At what strain along [1-100] under uniaxial stress does TaSi2 (P6_422) reach a uniaxial stress of -5.67 GPa, within 1.00 GPa? Calculations with r2SCAN in VASP can answer that, as follows. Only the following settings can be run: -3, -1.5, +1.5 and +3 %.

I started at +3 %, which gives 9.59 GPa.

The value so far is too high. Since more stretching needs more tensile stress, the next setting to try is -1.5 %, which gives -5.82 GPa.

This result is close enough to -5.67 GPa, and the search ends after two runs.